The target was an isotopically pure lattice thermal conductivity at 300 K of 13.65 W/(m K), within 0.50 W/(m K), and the candidates were 13 crystals that contain sulfur. I calculated them one at a time with PET-OMat-S+D3(BJ) in UPET. For every candidate the mean atomic mass was already available, as listed below.

\begin{tabular}{lr}
\hline
candidate & mean atomic mass (u) \\
\hline
CuInS2 (P-4m2) & 60.62 \\
LaSF (P4/nmm) & 63.32 \\
Zn2TeS (P3m1) & 72.60 \\
LiZnPS4 (I-4) & 33.08 \\
MgZn2Se2S (Imm2) & 57.51 \\
MgZn3SeS3 (R3m) & 49.45 \\
Cd3TeS2 (P3m1) & 88.16 \\
CdS (R3m) & 72.23 \\
Zn3CdS4 (Pmm2) & 54.60 \\
CuSbS2 (Pnma) & 62.36 \\
Rb2PtS2 (Immm) & 86.03 \\
MoS2 (P6\_3/mmc) & 53.36 \\
HfS2 (CdI2 type) & 80.87 \\
\hline
\end{tabular}

Earlier results for crystals that contain sulfur showed that those with a higher mean atomic mass mostly had a lower isotopically pure lattice thermal conductivity at 300 K, so I used that to guide the choice. My first pick was CuInS2, with a result of 9.62 W/(m K). That was too low, so I took a crystal with a lower mean atomic mass next: MgZn2Se2S, with a mean atomic mass of 57.51 u. It gave 11.54 W/(m K). The result fell short, so the next pick was MoS2, which has a lower mean atomic mass (53.36 u). That gave 74.22 W/(m K). The last two points, on a straight line, pointed to a mean atomic mass of about 57.37 u. Among the remaining crystals, Zn3CdS4 (Pmm2) with 54.60 u was closest. It gave 14.64 W/(m K). After four runs, I stopped the search with nothing found. The target was 13.65 W/(m K). The results and the search rule put the wanted mean atomic mass between 54.60 u and 57.51 u, and no candidate left untried had a mean atomic mass there. The nearest we got was Zn3CdS4 (Pmm2), with 14.64 W/(m K).